### Cu2HgSnSe4 (I-42m): share of Se replaced by S required for a given volume per atom

Calculations with SOGGA in VASP 6.6.1 are used to find the share of Se replaced by S at which the volume per atom of Cu2HgSnSe4 (I-42m) equals 21.41 Å³ to within 0.20 Å³. Calculations are restricted to the settings 0, 25, 50, 75 and 100 %.

Starting at 50 %, the result is 22.18 Å³. Too high. With one point the trend is unknown, so 25 % is tried next, giving 23.01 Å³. The last two runs, joined by a straight line, point to roughly 73 %. Run at 75 %: 21.36 Å³. The search ends here, since the result is close enough to the target. Total: three runs.